**Which of the crystals that contain chlorine has the mean nearest-neighbour distance we want**

We're looking through 11 crystals that contain chlorine for a mean nearest-neighbour distance of 2.413 Å, with a tolerance of 0.020 Å. The mean nearest-neighbour distance of each candidate is calculated with rev-vdW-DF2 in VASP as we go.

Here is the mean atomic mass of each candidate, which is already known:

```
candidate,structure,mean atomic mass (u)
CuCl2,R-3m,44.82
CuBiCl2O,Cmcm,71.89
CoCl3,P6_3/mcm,41.32
ZnPbNCl,P3m1,80.51
CuPb2Cl2O2,I4/mmm,82.98
As2PCl,P3m1,54.07
Au2ICl,Amm2,139.07
GaInBiCl,P3m1,107.24
Ca3As4P2Cl4,P3m1,47.97
Cd2PCl,P4mm,72.81
MnBePCl,Cm,32.59
```

Earlier results for crystals that contain chlorine show that those with a higher mean atomic mass mostly have a larger mean nearest-neighbour distance, so we use that to choose.

The search opens with Ca3As4P2Cl4, with a mean nearest-neighbour distance of 2.500 Å.

The value is too high. A crystal with a lower mean atomic mass is taken next, MnBePCl (32.59 u), and gives 2.224 Å.

Taking a straight line through the last two results, the target lands at a mean atomic mass near 43.12 u, so we try CuCl2, at 44.82 u, and get 2.425 Å.

This is the crystal that meets 2.413 Å, and we stop.